**Finding a crystal with a given defect formation energy among silicon vacancies**

Which of 10 silicon vacancies comes to a defect formation energy of 1.49 eV, within 0.20 eV, is found by calculating the candidates one after another with r2SCAN in VASP.

The starting point is the outward shift of the neighbours of each candidate, which earlier calculations have already supplied:

```
candidate	crystal structure	defect	mean outward shift of neighbours (Å)
Si3Sn	P-6m2	Si vacancy (next to 1 Si and 3 Sn), cell of 31 atoms	-0.268
SrCaSi	Pnma	Si vacancy, cell of 23 atoms	0.056
SiC	wurtzite	Si vacancy, cell of 35 atoms	0.180
W3MoSi7Ge	Pm	Si vacancy (site 2 of 7), cell of 23 atoms	-0.024
Si2GeSnC2	P3m1	Si vacancy (4-fold site), cell of 23 atoms	0.009
Si4GeSn	C222_1	Si vacancy (next to 2 Ge and 2 Sn), cell of 23 atoms	-0.182
MoSi3C4	P3m1	Si vacancy (site 3 of 3), cell of 31 atoms	0.182
Ti5Si3	P6_3/mcm	Si vacancy, cell of 31 atoms	-0.004
Si7GeSn2	Imm2	Si vacancy (site 4 of 7), cell of 29 atoms	-0.601
Si5Ge7	R3	Si vacancy (site 5 of 5), cell of 23 atoms	-0.184
```

Among silicon vacancies, a larger outward shift of the neighbours has mostly gone together with a higher defect formation energy in earlier results, and the search makes use of this.

1. For the Si vacancy in W3MoSi7Ge, tried first, the defect formation energy is 2.71 eV.
2. The result is above the target. Turning to a crystal with a smaller outward shift of the neighbours, we pick the Si vacancy in Si4GeSn (-0.182 Å) and get 2.11 eV.
3. Joining the last two results with a straight line points to an outward shift of the neighbours near -0.345 Å. The closest remaining candidate is the Si vacancy in Si3Sn, at -0.268 Å, which yields 1.39 eV.

The value now falls within the accepted range around the target, so this is the crystal the search was after.